We are looking for a substitution energy of 5.15 eV, within 0.10 eV, among 8 point defects in crystals that contain magnesium. The substitution energy is calculated for one crystal at a time, with HSE06 in VASP.

We start from the distance to the site's neighbours of the candidates, which earlier calculations provide:

| candidate | crystal structure | defect | mean distance to neighbours (Å) |
|---|---|---|---|
| MgSe | zinc blende | Ti-doped, cell of 54 atoms | 2.61 |
| Mg3BN3 | P6_3/mmc | Se-doped, cell of 56 atoms | 2.43 |
| MgTe | R3m | Bi-doped, cell of 42 atoms | 2.90 |
| Mg8SiGe3 | Pm-3m | Sb-doped, cell of 24 atoms | 2.92 |
| MgHgTe2 | I-42d | As-doped, cell of 40 atoms | 2.57 |
| Mg2Si2AsP3 | C2 | Bi-doped, cell of 64 atoms | 2.69 |
| MgO | rock salt | Ga-doped, cell of 32 atoms | 2.19 |
| Ba2MgAs2 | Cmc2_1 | Sr-doped, cell of 30 atoms | 3.28 |

To choose the next candidate, we use a trend from earlier results for point defects in crystals that contain magnesium: where the distance to the site's neighbours is larger, the substitution energy is mostly lower.

Our first calculation is for As-doped MgHgTe2, and it gives a substitution energy of 1.85 eV. This is too low, so a crystal with a smaller distance to the site's neighbours is chosen next: Ga-doped MgO, with a distance to the site's neighbours of 2.19 Å. It gives 5.08 eV. The result is close enough, so the search can stop here with this crystal.